### Finding the biaxial strain in the (110) plane at which TiCdCu2S4 (I-42m) reaches a wanted minimum direct gap

At which biaxial strain in the (110) plane does the minimum direct gap of TiCdCu2S4 (I-42m) reach 1.82 eV, within 0.01 eV? We answer this with HSEsol calculations in the unnamed code. Structural relaxation was done separately, with PBEsol. Runs can be performed at -2.25, -1.5, -0.75 and 0 %, but not at any intermediate setting.

The first calculation, at −0.75 %, yields 1.89 eV. Too high so far. To see which way to move, we add a run at −1.5 %, giving 1.86 eV. A straight line through the last two runs reaches the target at about −2.50 %. The nearest available setting, −2.25 %, gives 1.82 eV. The result falls within the tolerance, and no further runs are needed.